Which of 14 crystals that contain indium has a band gap of 1.201 eV, to within 0.100 eV? To find out, the band gap is calculated for one candidate at a time with G0W0@PBE in VASP. The crystal structures had already been relaxed with LDA before these calculations were made. The table below gives the mean atomic mass, already known, for each of the candidates.

| candidate | structure | mean atomic mass (u) |
|---|---|---|
| Al2GaInO6 | R3 | 33 |
| AlInO3 | R32 | 38 |
| AlGaInN3 | P2_1 | 42 |
| AlIn3O6 | R3 | 47 |
| InPS4 | I-4 | 46 |
| Sc2AlInN4 | P2/m | 36 |
| GaIn3N4 | Cm | 59 |
| GaInN2 | Pmc2_1 | 53 |
| GaInN2 | Pmn2_1 | 53 |
| Sc2InN3 | P3m1 | 41 |
| Al2InP3 | I-4m2 | 44 |
| Al4GaInN6 | P3m1 | 31 |
| Al2GaInP4 | Pm | 45 |
| GaIn2P3 | Cm | 65 |

For crystals that contain indium, past results indicate that the mean atomic mass and the band gap tend to move in opposite directions. A higher mean atomic mass therefore points to a smaller band gap, which informs the next choice.

First up is Al2GaInP4: its band gap comes out at 2.054 eV. To bring the value down, the next choice has a higher mean atomic mass: GaInN2 (Pmc2_1), at 53 u, giving 1.194 eV. With that result, the search has found its crystal, after two runs.